Here we search for the share of Se replaced by Te that gives Sn4Se3S5 (R3m) a lattice parameter a of 7.7039 Å, within 0.0200 Å, using r2SCAN in the unnamed plane-wave code. Only the settings 0, 33.3, 66.7 and 100 % are available for runs.

The first run, at 33.3 %, gives 7.5857 Å. We are too low, and a single run says nothing about the direction. So we also run at 100 %, which gives 7.7435 Å. The results at 33.3 % and 100 % bracket the target. A run at 66.7 %, between the two, gives 7.6481 Å. The target of 7.7039 Å lies between the results for 66.7 % and 100 %, yet both miss the tolerance. We therefore report 100 %, the closer one, with 7.7435 Å. Drawing a line between the two results, we would reach the target near 86 %.